A series of PET-MAD-S 1.6 calculations with UPET was used to identify the share of P replaced by N at which the lattice parameter b of Ga5AsP4 (Cm) comes to 3.45 Å, within 0.03 Å. Calculations are available only at the following settings: 0, 25, 50, 75 and 100 %.

An initial calculation at 25 % yields 3.75 Å. This lies above the target. A second run at 0 %, needed to determine the direction of change, yields 3.89 Å.

The straight line through the last two points meets the target at roughly 79 %. We therefore ran 75 %, the nearest available setting, and obtained 3.43 Å. This agrees with the target of 3.45 Å within the tolerance, and the search ends after three runs.